**Finding the biaxial strain in the (0001) plane that gives Bi2Te3 (R-3m) the wanted band gap**

At which biaxial strain in the (0001) plane does the band gap of Bi2Te3 (R-3m) reach 0.18 eV, within 0.01 eV? We answered this with calculations using optB86b-vdW in VASP 6.6.1. The crystal structures had been relaxed beforehand with PBE+D3(BJ). Calculations are available only at -1.5, -0.75, 0, +0.75 and +1.5 %, so the answer is limited to these settings.

At 0 %, the starting point, the result is 0.22 eV. This is too high, and since one run does not show which way to go, we made a second run at −1.5 %, which gives 0.30 eV. By a linear estimate from the last two results the target lies near +0.75 %, so the next run was at +0.75 %, the closest available, giving 0.18 eV. The result falls within the tolerance, so no further runs are needed. In total the search took three runs.